To find the strain along [110] under uniaxial stress at which SrC2 (I4/mmm) has a uniaxial stress of -1.49 GPa (within 0.30 GPa), I ran a series of r2SCAN calculations in the unnamed code. The available settings are limited to -3, -1.5, +1.5 and +3 %, so the answer has to be taken from among these.

At -3 %, the calculation gives -3.44 GPa. At this point the result is too low. It is known that more stretching needs more tensile stress, so the search moves to +1.5 %. This gives 1.32 GPa. A straight line through the last two runs reaches the target at about -1.2 %. The nearest available setting is -1.5 %, which gave -1.57 GPa. This lies within the tolerance, so the search ends here.

The table that follows lists each of the runs described above, in the order in which they were carried out.

\begin{tabular}{lr}
\hline
strain (\%) & uniaxial stress (GPa) \\
\hline
-3 & -3.44 \\
1.5 & 1.32 \\
-1.5 & -1.57 \\
\hline
\end{tabular}